From a set of 13 crystals that contain indium, a crystal with a shear modulus of 35 GPa is sought, with a tolerance of 2 GPa. The shear modulus is computed for one candidate at a time using r2SCAN in the unnamed plane-wave code. The table below lists the previously calculated formation energy for each of the candidates.

```
candidate,structure,formation energy (eV/atom)
AlInBiAs,Pm,-0.2110
AlGa2In3As3P3,P31m,-0.4015
Y3Sc2InAs6,P3m1,-1.4260
GaInAs2,P3m1,-0.3815
MgIn4HgS8,F-43m,-0.8654
InAuTe2,I-42d,-0.2953
InAlN2,P3m1,-0.7363
La3InN,Pm-3m,-1.0433
ScInSi2O7,C2,-2.9758
Al2GaInB2Sb6,C2,0.1156
In2Cd,antifluorite,0.0143
Al2InBiAs2,P3m1,-0.2810
Sc3InO6,R3,-3.3232
```

The selection of candidates is guided by earlier results for crystals that contain indium, in which a higher formation energy mostly goes with a lower shear modulus. The search begins with AlGa2In3As3P3. Its shear modulus is calculated to be 38 GPa. Since the result exceeds the target, the next candidate should have a higher formation energy. Al2InBiAs2, at -0.2810 eV/atom, is selected and yields 25 GPa. Being below the target, this result points to a crystal with a lower formation energy. GaInAs2, whose formation energy is -0.3815 eV/atom, gives 35 GPa. This crystal is therefore the one sought, and the search ends after three runs.